## How the biaxial strain in the (001) plane can bring Al2SbAs (P-4m2) to a wanted maximum zone-centre phonon frequency without LO shift

At which biaxial strain in the (001) plane does the maximum zone-centre phonon frequency without LO shift of Al2SbAs (P-4m2) come to 343.8 cm⁻¹, within 1.0 cm⁻¹? This question is answered here with PBEsol calculations in Quantum ESPRESSO. Only the settings -2, -1, 0, +1 and +2 % were available for the runs.

I started with a run at +1 %, which gives 349.8 cm⁻¹.

This is too high, and one run alone does not show which way to go, so a second run was made at +2 %, which gives 343.8 cm⁻¹.

As this falls within the allowed deviation from 343.8 cm⁻¹, the search stopped here, having taken two runs in total.